Tuning the biaxial strain in its plane to reach a chosen film height in PtPI (single layer)

Which biaxial strain in its plane brings the film height of PtPI (single layer) to 2.967 Å? We accept anything within 0.009 Å. To find out, we run PBEsol in GPAW 26.7.0. Nothing between the listed points is computed. The available settings are 0, +1, +2 and +4 %.

At 0 %, the first run gives 3.062 Å. With the extreme setting yielding an excessive value in the first run, the remaining candidates all lie on a single side. The subsequent calculation at +1 % returns 3.018 Å. The last two runs define a straight line. That line reaches the target around +2.2 %. So we go to +2 %, which gives 2.973 Å. This meets the target 2.967 Å within the tolerance. No more runs are needed.